Finding the strain along [0001] under uniaxial stress at which Sc2AlN3 (P-3m1) reaches a target mean nearest-neighbour distance

Target: a mean nearest-neighbour distance of 2.180 Å for Sc2AlN3 (P-3m1), with a tolerance of 0.001 Å. We vary the strain along [0001] under uniaxial stress and calculate each case with PBE in VASP. The available runs are at -1.2, 0, +1.2 and +2.4 % only.

We start at 0 % and get 2.174 Å.

So far the result is too low. The physics helps here: stretching a crystal usually moves its atoms apart. Following that, we run +2.4 % and obtain 2.186 Å.

A straight line through the last two runs reaches the target at about +1.2 %. The nearest available setting is +1.2 %, and it gives 2.180 Å.

That is within the tolerance, so the search stops here.

All the runs so far appear below, from first to last.

| strain (%) | mean nearest-neighbour distance (Å) |
|---|---|
| 0 | 2.174 |
| 2.4 | 2.186 |
| 1.2 | 2.180 |